Locating the biaxial strain in the (0001) plane at which MgGeN2 (R3m) reaches a target band gap

Calculations with mBJ in VASP 6.6.1 determine the biaxial strain in the (0001) plane at which MgGeN2 (R3m) has a band gap of 1.305 eV, to within 0.020 eV. The calculations use structures relaxed earlier with PBEsol. The available settings are limited to -0.75, 0, +0.75 and +1.5 %.

First run, at 0 %: 1.359 eV. Above target, direction not yet known. A second run at +0.75 % yields 1.268 eV. Result: no suitable setting. The target, 1.305 eV, is bracketed by 0 % and +0.75 %, which are adjacent among the available settings. Neither is within tolerance. The nearest value, 1.268 eV, comes from +0.75 %. Interpolating linearly gives about +0.45 %.